Task: find, among 11 crystals that contain nickel, a crystal whose Young's modulus is 112.9 GPa (tolerance 3.0 GPa). Method: SevenNet-0, program: SevenNet, one candidate per run. Earlier calculations give the volume per atom for each candidate, as listed below.

| candidate | structure | volume per atom (Å³) |
|---|---|---|
| Co3Ni4PtSi4 | Pm | 11.372 |
| Ni3Ag3Sn2 | Pmm2 | 16.123 |
| NiPdSiGe | Pmc2_1 | 14.262 |
| NiPt3Si4 | Cmc2_1 | 14.656 |
| InNiCuSb | P2_1 | 17.777 |
| Ni4Si3Ge | Pm | 12.557 |
| FeNi2Pt12 | I4/m | 14.848 |
| InNi2Sb | Pmn2_1 | 16.566 |
| Fe2Co2Ni | R3m | 11.230 |
| NiAgPd4Sn2 | Pmmm | 16.391 |
| Ca2VNiO6 | P4/mmm | 11.107 |

In earlier results for crystals that contain nickel, the volume per atom and the Young's modulus mostly move in opposite directions: a larger volume per atom, a lower Young's modulus. This trend guides the search among the candidates. For Fe2Co2Ni, the first candidate, the calculated Young's modulus is 135.0 GPa. Since the value exceeds the target, we move to a larger volume per atom and take Ni4Si3Ge, whose volume per atom is 12.557 Å³. The result is 99.0 GPa. Linear estimate: volume per atom about 12.045 Å³. Nearest remaining candidate: Co3Ni4PtSi4, 11.372 Å³. Result: 118.5 GPa. After three runs, the search stops here. The rule and the results so far place the volume per atom of the wanted crystal between 11.372 Å³ and 12.557 Å³. No untried candidate has a volume per atom in that range. The closest value came from Co3Ni4PtSi4, with 118.5 GPa.